Finding the pressure that gives TiRu (CsCl type) a chosen Drude plasma energy

At which pressure does the Drude plasma energy of TiRu (CsCl type) come to 4.888 eV? The tolerance is 0.007 eV. To answer this, I ran LDA calculations in FLEUR. These calculations start from structures that had already been relaxed with PBE. Results can be computed for 0, 1.5, 3 and 4.5 GPa, but not for any other setting.

The search begins at 1.5 GPa. Here the result is 4.836 eV. This is too low. One result is not enough to tell which way to change the setting. I therefore tried 0 GPa, which gives 4.790 eV. I drew a straight line through the last two results. It meets the target at about 3.2 GPa. The nearest setting is 3 GPa, which gives 4.884 eV. This value is close enough to 4.888 eV. No further runs are needed.